### Identification of a crystal with a given minimum direct gap among crystals of space group P6_422

This section searches 9 crystals of space group P6_422 for a minimum direct gap of 2.0 eV within 0.2 eV, calculating one candidate at a time with PBEsol in VASP.

The mean nearest-neighbour distance of each candidate is known from earlier calculations and is listed in the following table.

```
candidate  mean nearest-neighbour distance (Å)
CrSi2                                    2.453
GeO2                                     1.736
ZnTe                                     2.664
TiO2                                     1.808
SiO2                                     1.617
AlPO4                                    1.564
MgTe                                     2.812
ZnS                                      2.356
LuPO4                                    1.659
```

Within crystals of space group P6_422, those with a larger mean nearest-neighbour distance have in earlier results mostly shown a smaller minimum direct gap. The next candidate is chosen with this in mind.

1. The first calculation, for LuPO4, yields a minimum direct gap of 5.3 eV.
2. The result exceeds the target. The next candidate is therefore CrSi2, whose mean nearest-neighbour distance is larger at 2.453 Å. Its result is 0.5 eV.
3. The result falls short of the target. The next candidate is therefore ZnS, whose mean nearest-neighbour distance is smaller at 2.356 Å. Its result is 1.7 eV.
4. This is too low, so a crystal with a smaller mean nearest-neighbour distance is taken next: TiO2, with a mean nearest-neighbour distance of 1.808 Å. It gives 3.5 eV.

The four runs made did not yield the wanted crystal. Its mean nearest-neighbour distance is expected to lie between 1.808 Å and 2.356 Å, an estimate based on the results so far and on the rule that directed the search. Every untried candidate lies outside this interval. The closest value obtained was 1.7 eV, for ZnS.